Finding the biaxial strain in the (0001) plane that gives SnSeS (P3m1) a chosen in-plane stress

Using LDA in CP2K, we search for the biaxial strain in the (0001) plane at which the in-plane stress of SnSeS (P3m1) comes to -1.1 GPa, allowing a deviation of 0.2 GPa. The setting must come from the list -1.5, -0.75, +0.75 and +1.5 %, as these are the only values at which a run is possible.

The first run, at -1.5 %, gives -2.2 GPa. The value so far is too low. Since more stretching needs more tensile stress, the next run moves to -0.75 %, which gives -1.0 GPa. This lies within the tolerance, and the search ends after two runs. An interpolation between the runs puts the exact value of -1.1 GPa near -0.812 %.